We looked for the biaxial strain in the (11-20) plane at which Al2NiCu5 (R-3m) has a mean nearest-neighbour distance of 2.47 Å, to within 0.01 Å, using PBEsol in VASP. The possible settings were -3, -2, -1 and 0 %, and runs were restricted to these.

Starting at -3 %, we obtained 2.40 Å. Because stretching a crystal usually moves its atoms apart and the last result was too low, the next setting followed directly: -1 %. Its run gave 2.44 Å.

A straight line through the last two runs reached the target at about +0.5 %. The nearest available setting was 0 %, which gave 2.47 Å. This was within the tolerance, so the search ended after three runs.

The runs described above are collected in the following table, in the order they were made.

| strain (%) | mean nearest-neighbour distance (Å) |
|---|---|
| -3 | 2.40 |
| -1 | 2.44 |
| 0 | 2.47 |